We search for the biaxial strain in the (11-20) plane that gives ZnS (wurtzite) a band gap of 3.22 eV within 0.01 eV. The band gap is calculated with HSE06@PBE in GPAW. The crystal structures had been relaxed beforehand with a different method, PBE. Only the settings -3.6, -2.4, -1.2 and 0 % are available for calculation.

The search starts at -1.2 %, which gives 3.27 eV. The value lies too high. To find which way to go, the next run is at -2.4 %, and it gives 3.31 eV. The last two runs, joined by a straight line, point to about +0.3 %. The closest available setting, 0 %, gives 3.21 eV. This is within the tolerance. The search is complete.